## The band gap of crystals that contain sulfur and a search for a set value

There are 11 crystals that contain sulfur to choose from. We want one with a band gap of 2.413 eV, give or take 0.060 eV. We calculate one candidate at a time with G0W0@PBE in VASP. The crystal structures were relaxed with PBE+D3(BJ) before these calculations.

Below is the known mean atomic mass for each candidate.

```
candidate           mean atomic mass (u)
Al2S3 (P-3m1)                         30
Li3Al2GaS6 (C2)                       28
Sn2Se3S (P3m1)                        84
GaInS2 (Pm)                           62
InS (P-6m2)                           73
As2Te2S (R3m)                         87
AlInS3 (Cm)                           48
Al4TeSe2S (P3m1)                      53
Al4Te2SeS (P3m1)                      59
In4Se3S (Pm)                          91
Al3GaTe2SeS (P3m1)                    65
```

The choice was guided by earlier results for crystals that contain sulfur. In that group, those with a higher mean atomic mass mostly have a smaller band gap.

Our first candidate is In4Se3S, with a calculated band gap of 0.978 eV. This is too low. So we pick a crystal with a lower mean atomic mass: Al4TeSe2S, with 53 u. It gives 1.421 eV. The result is below the target. The next candidate should have a lower mean atomic mass. We choose Li3Al2GaS6, at 28 u. It gives 3.481 eV. From the last two results, a straight line suggests a mean atomic mass near 41 u. We take AlInS3, whose mean atomic mass is 48 u. The result is 1.952 eV. Since the result is too low, we look for a lower mean atomic mass. Al2S3 has 30 u. Its result is 2.055 eV. After five runs, the search did not find the wanted crystal. Its mean atomic mass should lie between 28 u and 30 u, given the search rule and the results so far. We have no untried candidate with a mean atomic mass in that range. Of the crystals we tried, Al2S3 came closest, with 2.055 eV.